# Finding a target minimum direct gap among crystals of space group C222 that contain oxygen

This section describes a search among 8 crystals of space group C222 that contain oxygen for a minimum direct gap of 4.44 eV, allowing 0.10 eV. Candidates are calculated one at a time with LDA in GPAW.

For each candidate, the formation energy is already known from earlier calculations, and we list it below.

| candidate | formation energy (eV/atom) |
|---|---|
| TiSi2O6 | -3.0736 |
| Zr3HfO8 | -3.8179 |
| SnC2O6 | -1.2890 |
| Ge2SnO6 | -1.6589 |
| TiGe2O6 | -2.2438 |
| HfSi2O6 | -3.1557 |
| ZrGe2O6 | -2.3319 |
| Si2CO6 | -2.3502 |

For crystals of space group C222 that contain oxygen, earlier results indicate that the minimum direct gap is mostly smaller where the formation energy is higher. The choice of candidates follows this trend.

Our first calculation is for SnC2O6, and the result is 1.85 eV.

To raise the value, the next candidate is TiSi2O6, with a lower formation energy, namely -3.0736 eV/atom. Its result is 4.38 eV.

This crystal therefore meets the target of 4.44 eV within the tolerance, and the search ends after two runs.